### Finding a wanted band gap among crystals of three elements

Which of 11 crystals of three elements has a band gap of 5.693 eV, to within 0.200 eV? We calculate the band gap one candidate at a time with PBE+D3 in CP2K. Structure relaxation had been done separately, with PBEsol. The mean atomic mass is already known for every candidate and is listed below.

| candidate | mean atomic mass (u) |
|---|---|
| ZnSnN2 (R3m) | 53 |
| CaClF (P4/nmm) | 32 |
| SiSnC2 (P6_3mc) | 43 |
| HgAl2Se4 (I-4) | 81 |
| SnSiO4 (Pnc2) | 35 |
| AlGa2As3 (P3m1) | 65 |
| SrClF (P4/nmm) | 47 |
| In2CuAg (P3m1) | 100 |
| Al5In2Sb7 (I-4m2) | 87 |
| Cd3Ag3Sn2 (Pmm2) | 112 |
| Sn2SeS3 (Ima2) | 69 |

The choice is guided by a trend seen in earlier results for crystals of three elements: a higher mean atomic mass mostly means a smaller band gap. For SiSnC2, the first candidate, the band gap is 1.679 eV. That falls short. A crystal with a lower mean atomic mass is next, namely CaClF at 32 u, giving 5.630 eV. The search ends with CaClF, which gives 5.630 eV. This took two runs.